The question was at which biaxial strain in the (001) plane the mean nearest-neighbour distance of ZrTi2PtSi4 (Pm) would come to 2.4747 Å, with a tolerance of 0.0010 Å. Calculations with MACE-MPA-0 in MACE 0.3.16 were used to answer it. Runs were limited to -1.5, -1, -0.5 and 0 %, and the answer was sought among these settings only.

At 0 %, the first calculation gave 2.4915 Å. So far the value had been too high. It is established that stretching a crystal usually moves its atoms apart, so -1 % was chosen for the next run, and it gave 2.4769 Å. That moved toward the target without reaching it, and we continued to -1.5 %, which gave 2.4713 Å. The target of 2.4747 Å lay between the results for -1.5 % and -1 %, but neither came within the tolerance. The closest was -1 %, with 2.4769 Å. A straight line between the two results reached the target at about -1.20 %.